The question here is which biaxial strain in the (001) plane gives Cr2NiO4 (spinel) a volume per atom of 10.79 Å³, to within 0.02 Å³. Calculations with rigid-ion Morse, run in LAMMPS, are used to answer it. Calculations are available only at the following settings: 0, +1.5, +3 and +4.5 %.

At +3 %, the starting point, the calculation gives 10.72 Å³. So far the result is too low. It is known that stretching a crystal usually gives it more volume. The search therefore continues with +4.5 %, and the calculation returns 10.80 Å³.

This value satisfies the tolerance, so the protocol stops at this point. For reference, interpolating between the runs gives about +4.31 % as the setting for exactly 10.79 Å³.